The biaxial strain in the (001) plane at which CoPt7 (Fm-3m) attains a given strain normal to the plane

A search was made for the biaxial strain in the (001) plane at which the strain normal to the plane of CoPt7 (Fm-3m) equals 2.303 % to within 0.200 %, using PBEsol as implemented in VASP. Only the settings -2, -1, +1 and +2 % can be examined, as the runs are restricted to these values.

At -1 %, the initial run yields 1.202 %. Because a crystal that is stretched in a plane usually gets thinner across it, a result that is too low points to the side of the range where -2 % lies, and the run at that setting gave 2.399 %. This lies within the tolerance, and the search ended there.